### Finding the biaxial strain in the (001) plane at which CrW3C2N2 (Fmm2) reaches a given volume per atom

We searched for the biaxial strain in the (001) plane that brings the volume per atom of CrW3C2N2 (Fmm2) to 10.02 Å³ within 0.03 Å³, using PBE in CP2K. Runs are available only at -2.4, -1.2, 0, +1.2 and +2.4 %.

The first run, at 0 %, gives 9.85 Å³. The value so far is too low. Since stretching a crystal usually gives it more volume, the next setting is +2.4 %, which gives 10.20 Å³. A straight line through the last two runs reaches the target near +1.2 %. The nearest available setting, +1.2 %, gives 10.03 Å³. That is within tolerance, so no further run is needed. The search took three runs.